## Search over strain along [100] under uniaxial stress for a target uniaxial stress in TaAlRu2 (P4/mmm)

The strain along [100] under uniaxial stress is sought at which TaAlRu2 (P4/mmm) has a uniaxial stress of -2.72 GPa (tolerance 0.50 GPa). Runs are done with PBE in VASP 6.6.1. The available settings are limited to -1.5, -0.75, +0.75 and +1.5 %, and no runs are possible in between.

At +0.75 %, the first calculation yields 2.43 GPa. Status: the value is too high. It is known that more stretching needs more tensile stress. Setting -1.5 % lies on the side this indicates, and its result is -5.10 GPa. By a linear estimate the target lies at about -0.79 %. The nearest setting, -0.75 %, is run next and gives -2.53 GPa. This agrees with the target within tolerance, which ends the search.